Among 10 crystals that contain aluminium, we look for one with a volume per atom within 0.20 Å³ of 14.79 Å³. Calculations with BLYP in SIESTA 5.4.2 are run for one candidate at a time. The mean atomic mass of every candidate is already known and is listed below.

```
candidate    structure  mean atomic mass (u)
Sc4AlN5           R-3m                  27.7
AlN        zinc blende                  20.5
Hf2AlCuO6           R3                  54.4
AlN           wurtzite                  20.5
TiAlNiCu         F-43m                  49.3
AlInCu2F8         Immm                  35.1
AlN          NiAs type                  20.5
TiAl2Cu            R3m                  41.3
AlN          rock salt                  20.5
TiAlCuIr         F-43m                  82.7
```

Earlier results for crystals that contain aluminium show that those with a higher mean atomic mass mostly have a larger volume per atom. This guides the choice. For the first candidate, Hf2AlCuO6, the calculation gives 11.64 Å³. This is too low, so the next candidate should have a higher mean atomic mass: TiAlCuIr, with 82.7 u. It gives 14.80 Å³. This is the crystal we were looking for, so the search ends here.